The search covers 13 crystals that contain zinc for a density of states near the Fermi level of 0.22 states/eV per atom ± 0.01 states/eV per atom. Each candidate is calculated separately with AM05 in Quantum ESPRESSO.

The candidates and their mean nearest-neighbour distances, from earlier calculations:

| candidate | structure | mean nearest-neighbour distance (Å) |
|---|---|---|
| ZnPbSeS | P4/mmm | 2.7936 |
| ZnGa3 | Cu3Au type | 2.8598 |
| YZn5 | P6/mmm | 2.6208 |
| ZnHgAs | half-Heusler | 2.7749 |
| ZnAl3 | Cu3Au type | 2.8067 |
| ZnAu | NiAs type | 2.6378 |
| YZn | CsCl type | 3.0523 |
| Zn4TeSe3 | Pm-3m | 2.6894 |
| LaZn5 | P6/mmm | 2.6783 |
| ZnTe | rock salt | 2.8258 |
| ZnAgP | half-Heusler | 2.5518 |
| ZnAuAs | half-Heusler | 2.6448 |
| ZnAg3 | Cu3Au type | 2.8244 |

Earlier results for crystals that contain zinc mostly pair a larger mean nearest-neighbour distance with a higher density of states near the Fermi level. The next candidate is chosen on that basis.

1. ZnAg3 is calculated first and gives 0.27 states/eV per atom.
2. The result is above target. Next is ZnPbSeS, with a smaller mean nearest-neighbour distance of 2.7936 Å, giving 0.22 states/eV per atom.

The target is met within the tolerance, and this crystal ends the search.